### Identifying a crystal with a required volume per atom among crystals of space group Pmm2 that contain tin

The aim of this search is to identify, among 11 crystals of space group Pmm2 that contain tin, one whose volume per atom equals 15.0 Å³ to within 0.2 Å³. Each candidate was calculated individually with the unnamed plane-wave code at the r2SCAN level.

The following table gives the known mean atomic mass for every candidate.

| candidate | mean atomic mass (u) |
|---|---|
| Ni3Ag3Sn2 | 92.1 |
| Cu5AgSn2 | 82.9 |
| Ca2TiSnO6 | 34.3 |
| Zn6GeSn | 73.0 |
| CoCu5Sn2 | 76.8 |
| CuAu2Pd3Sn2 | 126.8 |
| Ti2SnPb3O9 | 65.3 |
| ZrSn2Pb3O9 | 72.9 |
| NiCuAg4Sn2 | 98.9 |
| Zn3Ag3Sn2 | 94.6 |
| SiGe2Sn | 73.0 |

Among crystals of space group Pmm2 that contain tin, a higher mean atomic mass has in earlier results mostly gone with a larger volume per atom. The selection of candidates was guided accordingly.

The first calculation, for ZrSn2Pb3O9, yields a volume per atom of 14.0 Å³.

Being below the target, this result points to a higher mean atomic mass. CoCu5Sn2, with 76.8 u, was therefore calculated next and gives 13.6 Å³.

For CoCu5Sn2, the value departs from the target instead of approaching it. The mean atomic mass alone therefore does not account for the trend. As the result falls short of the target, we turned to Cu5AgSn2, whose mean atomic mass is higher (82.9 u). The calculated value is 14.9 Å³.

The search thus ends with this crystal, whose value agrees with the target of 15.0 Å³ within the tolerance.